The question considered is which share of P replaced by N brings the volume per atom of GaP (zinc blende) to 16.2 Å³, with a tolerance of 0.4 Å³. It is answered by r2SCAN+D4 calculations in VASP 6.6.1. Results exist for the settings 0, 25, 50, 75 and 100 % only. Intermediate settings were not computed.

Starting at 50 %, the value obtained is 15.3 Å³.

The result lies below the target. To establish the direction, a second calculation is performed at 25 %, which yields 17.5 Å³.

Between the adjacent settings 25 % and 50 % the result passes 16.2 Å³, but neither setting gives a value within the tolerance. The best available is 50 %, which gives 15.3 Å³. Interpolating linearly between the two suggests that the target would be reached near 40 %.